Calculations with vdW-DF-cx in Quantum ESPRESSO tell us at which pressure the band gap of GeBi2Te4 (R-3m) equals 0.44 eV within 0.01 eV. A relaxation with rev-vdW-DF2 precedes these calculations and supplies the structures. Only the settings 0, 1.5, 3 and 4.5 GPa are available for a run, and the search stays within them.

We start at 0 GPa and obtain 0.52 eV.

The search starts at the end of the available range, but the value there is too high. As a result, every remaining candidate lies on one side, and 1.5 GPa comes next. It yields 0.44 eV.

With this value inside the tolerance, no further run is needed.